Search over strain along [0001] under uniaxial stress for the wanted density of CuS (P6_3/mmc)

We want the strain along [0001] under uniaxial stress at which the density of CuS (P6_3/mmc) comes to 4.70 g/cm³, give or take 0.01 g/cm³, and we are finding it with r2SCAN+D3(BJ) in VASP. We can carry out the calculations at 0, +1.2, +2.4 and +3.6 %, and at no other settings.

The first run, at 0 %, gives 4.83 g/cm³. So far the result is too high. Since stretching a crystal usually lowers its density, we moved to +1.2 % next, and that gave 4.79 g/cm³. A linear estimate from the last two runs points to about +3.9 %. The nearest available setting is +3.6 %, and it gives 4.70 g/cm³. This meets the target of 4.70 g/cm³ within the tolerance, and the search is finished.